This section describes a search for the pressure that brings the maximum zone-centre phonon frequency without LO shift of NaBr (rock salt) to 149 cm⁻¹, with a tolerance of 4 cm⁻¹. All runs use PBE in Quantum ESPRESSO 7.5. Only the settings 0, 2, 4, 6 and 8 GPa are available for runs.

A first calculation at 0 GPa yields 122 cm⁻¹.

The first run was made at the extreme setting of the range, and the value obtained there was too low. Only settings on one side remain, so 2 GPa is run next. It gives 152 cm⁻¹.

The target is thereby met within the tolerance, so no further runs are made.